At which biaxial strain in the (10-10) plane does the volume per atom of TaNbC (P3m1) reach 14.228 Å³, give or take 0.040 Å³? Calculations with r2SCAN in VASP can answer that. Only 0, +1.5, +3 and +4.5 % are available as settings for the runs.

To begin with, a run at 0 % gives 13.975 Å³. Physics gives a clear hint here, since stretching a crystal usually gives it more volume. As the value so far is too low, the next step is +3 %, which yields 14.494 Å³.

Drawing a straight line through the last two results puts the target near +1.5 %. We take +1.5 %, the closest setting on offer, and get 14.239 Å³. This meets the target of 14.228 Å³ within the tolerance, so no further runs are needed. In all, the search took three runs.